# Which of the crystals of three elements meets a target minimum direct gap

Target: a minimum direct gap of 2.18 eV, within 0.20 eV. Candidates: 12 crystals of three elements. Method: HSEsol in VASP, one calculation per candidate. Before these calculations, the crystal structures were relaxed with PBEsol.

The table below gives the known mean atomic mass of each candidate.

| candidate | mean atomic mass (u) |
|---|---|
| CdHgS2 (P-4m2) | 94.28 |
| Al4Sb3As (P-43m) | 68.52 |
| BaPb2P2 (P-3m1) | 122.74 |
| HfPtGe (half-Heusler) | 148.73 |
| Y3ScO6 (P-3m1) | 40.77 |
| LiCuS2 (Pnnm) | 33.65 |
| MgHg3S4 (Pm) | 94.29 |
| FeSbS (P2_1/c) | 69.89 |
| B2SbAs (R3m) | 54.58 |
| Si3GeO8 (Cmmm) | 23.74 |
| Ti2GeO6 (C222) | 29.37 |
| InCuO2 (P6_3/mmc) | 52.59 |

Earlier results for crystals of three elements show that those with a higher mean atomic mass mostly have a smaller minimum direct gap, which helps guide the choice. We start with MgHg3S4. Its minimum direct gap comes out at 1.16 eV. The result is below the target. Moving to a lower mean atomic mass, we try FeSbS (69.89 u), which gives 1.71 eV. A linear estimate from the last two results points to a mean atomic mass of about 49.04 u. The closest remaining candidate is InCuO2 (52.59 u), which gives 2.61 eV. The last two results, taken on a straight line, suggest a mean atomic mass of roughly 60.86 u. Nearest to that among the rest is B2SbAs (54.58 u), giving 2.25 eV. That is a match, which ends the search after four runs.